The goal is a mean nearest-neighbour distance of 2.7984 Å, within 0.0010 Å, for ZnIn2 (I4/mcm), and the setting we vary is the thickness of a film with (101) faces. All runs use PBEsol in VASP. Runs are only possible at the following settings: 4.2, 6.3, 8.4 and 10.5 Å.

At 8.4 Å, the first calculation yields 2.7958 Å.

That is below the target. To see which way the value moves, we also ran at 10.5 Å and obtained 2.7988 Å.

The result is within the tolerance, which completes the search after two runs.